Which of these 10 crystals that contain arsenic comes to a density of 9.2 g/cm³ within 0.3 g/cm³? Candidates are taken one at a time, with PET-OMAD-S calculations in UPET.

Known values of mean atomic mass for all candidates:

\begin{tabular}{lrr}
\hline
candidate & structure & mean atomic mass (u) \\
\hline
Al8AsP7 & Cm & 32 \\
Ag3As & P6\_3cm & 100 \\
Al6GaBAs8 & P-42m & 53 \\
AlIn3As4 & I-42m & 84 \\
Al6SbAsP4 & C222 & 40 \\
Al3Sb2As & P3m1 & 67 \\
MoSiAs & P4/nmm & 66 \\
AlAg2Pt2As & P4mm & 118 \\
Al4AsN3 & P-43m & 28 \\
LaLuBiAs & R3m & 149 \\
\hline
\end{tabular}

Previous results suggest that, for crystals that contain arsenic, the density is mostly higher where the mean atomic mass is higher. Candidates are picked with this in mind.

Starting with Al8AsP7: 2.5 g/cm³.

The value falls short, so we pick AlAg2Pt2As, with a higher mean atomic mass of 118 u. Result: 11.7 g/cm³.

On a straight line through the last two results, the target would lie at a mean atomic mass of roughly 95 u. Among the remaining candidates Ag3As comes closest, with 100 u. It gives 9.3 g/cm³.

This crystal meets the target of 9.2 g/cm³, so no further candidates need checking.